The task is to find, among 11 crystals of space group I4/mmm, one whose formation energy equals -1.0707 eV/atom to within 0.0400 eV/atom. Candidates are calculated one after another with r2SCAN, using the unnamed plane-wave code.

The table below lists the candidates together with their mean nearest-neighbour distance, as obtained in earlier calculations.

```json
[
  {"candidate": "LaNi2P2", "mean nearest-neighbour distance (Å)": 2.452},
  {"candidate": "Mg8SiGe2Sn", "mean nearest-neighbour distance (Å)": 2.774},
  {"candidate": "LaRh2Ge2", "mean nearest-neighbour distance (Å)": 2.622},
  {"candidate": "Ta2CuRu", "mean nearest-neighbour distance (Å)": 2.758},
  {"candidate": "Sc2GaC2", "mean nearest-neighbour distance (Å)": 2.039},
  {"candidate": "In4Au", "mean nearest-neighbour distance (Å)": 3.115},
  {"candidate": "NbPt8", "mean nearest-neighbour distance (Å)": 2.751},
  {"candidate": "ZrV3N4", "mean nearest-neighbour distance (Å)": 2.080},
  {"candidate": "CuAuSn", "mean nearest-neighbour distance (Å)": 2.685},
  {"candidate": "In2CdAg5", "mean nearest-neighbour distance (Å)": 2.958},
  {"candidate": "AlCd2Cu5", "mean nearest-neighbour distance (Å)": 2.559}
]
```

For crystals of space group I4/mmm, earlier work suggests a general tendency: where the mean nearest-neighbour distance is larger, the formation energy is mostly higher as well. The search makes use of this.

Calculated first, ZrV3N4 has a formation energy of -1.2453 eV/atom. With the value below the target, LaNi2P2 is chosen for its larger mean nearest-neighbour distance of 2.452 Å. Its result is -1.0566 eV/atom. This crystal is therefore the one sought, and the search ends here.